Sought is the biaxial strain in the (0001) plane at which Al2Ga3InN6 (P3m1) has a minimum direct gap of 2.165 eV, within 0.005 eV. Calculations with HSE06@PBE in GPAW 26.7.0 are used. All structures had been relaxed with PBEsol before the values were calculated. Only -2.25, -1.5, -0.75 and 0 % are supported as settings for new runs.

The first run, at −1.5 %, gives 2.132 eV. This is too low, and the direction is not yet known, so a second run is made at 0 %. It gives 2.191 eV. From a straight line through the last two results, the target is expected at about −0.66 %. The run at −0.75 %, the nearest possible, gives 2.166 eV. The target is met at −0.75 % with 2.166 eV. In all, three runs were made.